This search looks for the pressure at which the density of ZrHfCu2 (Pmma) comes to 9.7 g/cm³, within 0.1 g/cm³, using MACE-MPA-0 in MACE. For this question, the workflow performs runs at 0, 4, 8 and 16 GPa and at no intermediate setting.

Starting at 0 GPa, the calculation gives 9.4 g/cm³. The value so far is too low. Since pressure raises the density, the search moves to 4 GPa, which gives 9.7 g/cm³. With the result inside the tolerance around the target of 9.7 g/cm³, the search finishes after two runs.